This section looks among 13 crystals that contain carbon for one whose transverse speed of sound lies within 0.09 km/s of 2.18 km/s. Each candidate was calculated in turn with SevenNet-l3i5 in SevenNet 0.13.0. The following table gives the known mean atomic mass for every candidate.

```
candidate,structure,mean atomic mass (u)
Si2CSO,Cc,23.2
ZrSi3Ge2C2,Pm,43.1
NbMo3CN3,P3m1,54.3
Hf3CN2,Immm,95.9
Si8Ge3C5,Pm,31.4
VWC,P3m1,82.3
TiAl4C4,P-3m1,22.6
Hf4Cr2C3N3,Pm,74.7
HfC,rock salt,95.3
Zr2V2C3N,R-3m,41.8
ZrNb3C2N2,P-3m1,52.7
Nb5Al2C3,R-3m,55.5
Si2Sn3C,I-4m2,70.7
```

In earlier results for crystals that contain carbon, those with a higher mean atomic mass mostly had a lower transverse speed of sound. I relied on this when choosing the next candidate.

A first calculation for Si8Ge3C5 gave 3.71 km/s.

The value was too high. Si2Sn3C has a higher mean atomic mass (70.7 u) and gave 2.23 km/s.

Its value matches the target of 2.18 km/s within the tolerance, so this is the crystal I was looking for.